Calculations with PET-OMAD-S in UPET 0.3.1 were used to determine at which shear strain between [001] and [100] the mean nearest-neighbour distance of CaH2 (Pnma) comes to 2.2622 Å, within 0.0005 Å. Runs are available at 0, +2.25, +4.5 and +6.75 % and at no other settings, which means the setting in question can only be one of these.

At 0 %, the first value obtained is 2.2683 Å. With the first run placed at an extreme setting and its result too high, the remaining choices all lay on one side of it. The search therefore continued with +4.5 %, and the result there was 2.2619 Å. This satisfies the tolerance, and the search is complete.